Using MACE-MPA-0+D3(BJ) in MACE, I look for the strain along [1-100] under uniaxial stress at which the density of GdAlO3 (R-3c) equals 7.456 g/cm³, within 0.006 g/cm³. I can only run the calculations at 0, +1, +2 and +3 %, so the answer must be picked from these settings.

The first calculation is at +2 %. It gives 7.418 g/cm³. The current result is too low. I use the fact that stretching a crystal usually lowers its density to choose the side, and run 0 %. The result is 7.491 g/cm³. According to a linear estimate from the last two runs, about +1.0 % should hit the target. The nearest available choice is +1 %. It yields 7.455 g/cm³. That is within the tolerance, which ends the search.

For reference, I collect every run from the steps above in the following table, in the order in which they were made.

```
strain (%)  density (g/cm³)
2                     7.418
0                     7.491
1                     7.455
```